## Search over biaxial strain in the (001) plane for a target density of AlGaIn3As3P2 (Cm)

For AlGaIn3As3P2 (Cm), the biaxial strain in the (001) plane is varied until the density comes to 4.96 g/cm³, within 0.01 g/cm³. The calculations use LDA in CP2K. The choice of setting is restricted to 0, +1, +2 and +3 %.

Run 1, at 0 %: 4.99 g/cm³.

Because stretching a crystal usually lowers its density, a value that is too high calls for a move toward +1 %. That run gives 4.94 g/cm³.

The target, 4.96 g/cm³, lies between the results for 0 % and +1 %, which are adjacent settings. Both miss the tolerance. Closest: +1 % (4.94 g/cm³). A straight line between the two points gives about +0.6 %.